Target: density of 7.97 g/cm³ for AlRu (CsCl type), within 0.02 g/cm³. Setting to vary: biaxial strain in the (111) plane. Calculations with PBEsol in the unnamed code. We can compute at -1, 0, +1 and +2 % and at no other settings.

Run 1, at -1 %, gives 8.18 g/cm³. The result is too high. From physics, stretching a crystal usually lowers its density. So the search goes to 0 %. It gives 8.07 g/cm³.

A line through the last two points hits the target near +0.9 %. Closest option is +1 %. Got 7.96 g/cm³. +1 % works. Value 7.96 g/cm³, on target. Three runs in all.